Among 10 crystals that contain sulfur, we look for one whose band gap is 0.8 eV, to within 0.1 eV. Each candidate is calculated in turn with PBEsol, using GPAW.

Previous calculations provide the formation energy for all candidates. They are shown in the table that follows.

```
candidate,formation energy (eV/atom)
GeSnPb2S6 (Amm2),-0.38
Ti3CoS6 (R-3),-1.32
Bi4SeS (Pc),-0.09
GePbSeS (Pmc2_1),-0.41
TiS2 (I-42d),-1.05
CuAgAs2S2 (Pmc2_1),-0.11
CsZnPS4 (I-4),-0.62
PdSeS (P2_1/c),-0.29
GaAuS2 (I-42d),-0.38
Pb8Te7S (Pmmm),-0.37
```

Earlier results for crystals that contain sulfur show that those with a higher formation energy mostly have a smaller band gap. This guides the choice of the next candidate.

1. Starting with GaAuS2, we find a band gap of 0.0 eV.
2. To bring the value up, we move to a lower formation energy and take CsZnPS4, at -0.62 eV/atom. The calculation gives 2.6 eV.
3. By a linear estimate the target should lie at a formation energy of about -0.45 eV/atom. No remaining candidate is closer than GePbSeS, at -0.41 eV/atom, and its result is 0.7 eV.

The result meets the target of 0.8 eV within the tolerance, and this crystal is the one sought.